Using PBE as run in VASP, calculations are performed for TiWO4 (Cmmm) at several values of the biaxial strain in the (010) plane until its strain normal to the plane lies within 0.080 % of 0.684 %. For this question, the available settings are -2, -1, +1 and +2 %. Runs at any setting in between cannot be made.

The search begins at −1 %, where the result is 0.433 %. So far the value is too low. Since a crystal that is stretched in a plane usually gets thinner across it, the next setting should lie on the side that corrects this, and −2 % was chosen. It gave 0.840 %. The search ends without a setting that meets the target of 0.684 %. It lies between the results of −2 % and −1 %, two neighbouring settings, and neither is close enough. The nearer one is −2 %, which gives 0.840 %. Joining the two results by a straight line, one would expect to reach the target at about −1.6 %.